The question is at which biaxial strain in the (111) plane the strain normal to the plane of CaS (rock salt) comes to 1.1 %, within 0.1 %. It was answered by calculations with PBEsol using Quantum ESPRESSO. No settings other than -1.6, -0.8, +0.8 and +1.6 % can be used in the calculations.

The first run, at +0.8 %, gave -0.6 %.

Because a crystal that is stretched in a plane usually gets thinner across it, a value that is too low indicates on which side the next setting should lie. Accordingly, -1.6 % was tried, with a result of 1.2 %.

The target of 1.1 % was thus met within the tolerance, and no further runs were made.

By interpolation between the runs, a value of exactly 1.1 % would be reached at about -1.467 %.